This search runs through 12 crystals that contain nickel one at a time, calculating the maximum zone-centre phonon frequency without LO shift with SevenNet-0 in SevenNet, until one gives 503 cm⁻¹ within 5 cm⁻¹. Candidates, with their mean atomic mass as already known:

| candidate | structure | mean atomic mass (u) |
|---|---|---|
| Co2NiPt | Pmmm | 92.9 |
| Ga4NiCu4Pt | P4mm | 78.7 |
| Ni8Si3Ge5 | Pm | 57.3 |
| Fe3Ni4 | C2/m | 57.5 |
| Ga4Ni3 | C2/m | 65.0 |
| Fe2NiCu2 | Immm | 59.5 |
| MgNiO2 | P3m1 | 28.7 |
| MnNi2Pt | P2/m | 91.9 |
| Mg2Ni3B | R-3m | 39.2 |
| ScMnNi2P2 | Pmn2_1 | 46.5 |
| Fe2Co3Ni3 | R-3m | 58.1 |
| FeNiPdPt | Pmmm | 104.0 |

Previous results on crystals that contain nickel indicate that the maximum zone-centre phonon frequency without LO shift is mostly lower when the mean atomic mass is higher. This trend directs the search.

For FeNiPdPt, the first candidate, the maximum zone-centre phonon frequency without LO shift is 185 cm⁻¹.

Too low. A crystal with a lower mean atomic mass is chosen, MgNiO2 (28.7 u), and gives 506 cm⁻¹.

With this result inside the tolerance, the crystal is identified and the search is complete after two runs.